The aim here is to find the share of Hf replaced by Zr at which HfN (rock salt) has a density of 7.30 g/cm³, within 0.30 g/cm³, using PBEsol calculations in VASP. The permitted settings are fixed at 0, 25, 50, 75 and 100 %, and no other values can be requested.

Starting at 0 % gives a value of 14.12 g/cm³. The first run used a setting at the end of the available range, and its result was too high. Only settings on one side therefore remain, and the next to try is 50 %, which gives 10.69 g/cm³.

Drawing a straight line through the two most recent points suggests about 99 %. The closest setting that can be used is 100 %, yielding 7.40 g/cm³. This meets the target of 7.30 g/cm³ within the tolerance, which concludes the search.